I looked for the pressure at which the maximum zone-centre phonon frequency without LO shift of NaBr (rock salt) comes to 204.60 cm⁻¹, within 3.00 cm⁻¹, using PET-OMAD-S in UPET. We can only run the calculations at 0, 2, 4 and 6 GPa.

Starting at 0 GPa gives 135.39 cm⁻¹. With the first run at the limit of the range giving a value that was too low, every remaining setting lies on one side of it. Next in line was 2 GPa, which gave 163.30 cm⁻¹. Right direction, too short a step. Going further, to 6 GPa, gives 203.95 cm⁻¹. The result is within the tolerance. The search is finished after three runs.